### Search over pressure for a target lattice parameter c of HfSnSO2 (P4/mmm)

For HfSnSO2 (P4/mmm), the pressure is varied until the lattice parameter c comes to 5.1141 Å, within 0.0070 Å. The calculations use PBE in GPAW 26.7.0. Only the settings 0, 2, 4 and 6 GPa are available for runs.

Run 1, at 0 GPa: 5.2034 Å. Because pressure usually shortens the lattice parameters, a value that is too high calls for a move toward 4 GPa. That run gives 5.1099 Å.

That meets the target of 5.1141 Å. Search complete. By interpolation, the setting for exactly 5.1141 Å is about 3.82 GPa.